The aim was a lattice parameter c of 9.4903 Å for YScGaN3 (Imm2), within 0.0100 Å, by varying the pressure. Calculations used SevenNet-l3i5 in SevenNet 0.13.0. Only 0, 5, 10 and 15 GPa are available as settings for the runs.

The first run, at 0 GPa, gives 9.6272 Å.
The current result is too high. Because pressure usually shortens the lattice parameters, the search moved to 5 GPa, which gave 9.5516 Å.
The linear estimate is 9.1 GPa. The nearest setting we can use is 10 GPa. It gives 9.4842 Å.
This meets the target within the tolerance. The search required three runs.